For 13 films with (110) faces, the question is which one has an electron affinity of 2.4 eV within 0.2 eV. Runs use PBEsol with CP2K, one crystal at a time. The geometries were relaxed with r2SCAN prior to these calculations.

The following values of band gap come from earlier calculations on the candidates.

```
candidate	crystal structure	film	band gap (eV)
TiNiGe(110)	half-Heusler	11.9 Å	0.2
CsKF2(110)	P4/mmm	8.6 Å	4.5
HfSi2C3(110)	Cmc2_1	14.9 Å	0.4
Sr2HfSiO6(110)	Fm-3m	8.2 Å	1.3
Zn2CdO3(110)	I4/mmm	6.7 Å	0.2
Li2SiO3(110)	Cmc2_1	9.3 Å	4.3
AlAs(110)	zinc blende	4.0 Å	1.9
CdPb4Te5(110)	I4/m	21.2 Å	0.4
TiSnS4(110)	Imma	10.0 Å	0.8
Ca2AuN(110)	Cmcm	3.4 Å	0.6
TlPbI3(110)	Cmcm	4.4 Å	1.7
CuSi2N3(110)	Cmc2_1	4.7 Å	2.7
TaCrO4(110)	I4_1md	9.3 Å	0.9
```

In earlier results for films with (110) faces, those whose band gap is larger mostly have a smaller electron affinity. The selection follows this rule, restricted to films with (110) faces.

1. The first candidate is TiSnS4(110), with an electron affinity of 5.5 eV.
2. Above target, so a larger band gap is needed. Li2SiO3(110), at 4.3 eV, gives 1.4 eV.
3. The next candidate, CuSi2N3(110), has a smaller band gap of 2.7 eV and gives 2.8 eV.

Search result: none. The expected band gap lies between 2.7 eV and 4.3 eV, according to the search rule and the values computed so far. None of the untried candidates has a band gap in this range. The closest value, 2.8 eV, belongs to CuSi2N3(110).